## Dependence of the band gap of MoSi2 (P6_222) on biaxial strain in the plane normal to [001]

The question is at which biaxial strain in the plane normal to [001] the band gap of MoSi2 (P6_222) comes to 0.13 eV to within 0.01 eV. It is answered by calculations with PBE in the unnamed plane-wave code. The available settings are limited to -4.86, -4.7, -3.6, -2.29 and 0 %, and each run uses one of these.

An initial run at -4.86 % returns 0.30 eV. The first run used an end setting of the range and its result was too high, so only settings on one side remain. The next is -4.7 %, which gives 0.29 eV. A straight line through the last two runs reaches the target at about -2.14 %. The nearest available setting is -2.29 %, which gives 0.13 eV. The value is within the tolerance, which ends the search after three runs.